We determine, with PET-OMat-S+D3(BJ) in UPET, the biaxial strain in the (111) plane at which KSrHfBiO6 (F-43m) attains a density of 7.143 g/cm³ to within 0.010 g/cm³. The accessible settings are restricted to -1.5, -0.75, 0, +0.75 and +1.5 %.

We begin at 0 % and obtain 7.047 g/cm³. The current value is too low, and stretching a crystal usually lowers its density. The search therefore moves to -1.5 %, with 7.167 g/cm³. The target lies between the results at -1.5 % and 0 %, so -0.75 % is tried next. It gives 7.107 g/cm³. The neighbouring settings -1.5 % and -0.75 % bracket the target of 7.143 g/cm³, but neither result is within tolerance. The closest is -1.5 %, with 7.167 g/cm³. Linear interpolation between the two reaches the target at about -1.20 %.

Runs are summarized below in the sequence in which they were carried out.

| strain (%) | density (g/cm³) |
|---|---|
| 0 | 7.047 |
| -1.5 | 7.167 |
| -0.75 | 7.107 |